Screening crystals that contain antimony for a given effective hole mass

We searched 8 crystals that contain antimony for an effective hole mass of 0.185 mₑ within 0.007 mₑ, calculating one candidate at a time with PBE in Elk 10.4.9. Structures were relaxed beforehand with PBEsol. The table lists the minimum direct gap of each candidate, taken from earlier calculations.

| candidate | structure | minimum direct gap (eV) |
|---|---|---|
| Al3InSb2As2 | P-4m2 | 0.9 |
| GaAlSb2 | P-4m2 | 0.5 |
| Al2SbAs | P-4m2 | 0.7 |
| LiSbS2 | P-3m1 | 1.1 |
| Li3Sb | Fm-3m | 2.5 |
| Sr3SbCl3 | Pm-3m | 1.6 |
| Al2SbP | P-4m2 | 0.6 |
| Al4Sb3As | P-43m | 1.0 |

Following earlier results for crystals that contain antimony, in which a larger minimum direct gap mostly came with a larger effective hole mass, the choice is made accordingly.

1. The search begins with Sr3SbCl3, at 0.339 mₑ.
2. Since the value is too high, we pick Al4Sb3As with its smaller minimum direct gap (1.0 eV) and obtain 0.183 mₑ.

That is within tolerance. This crystal is the one looked for, and the search ends.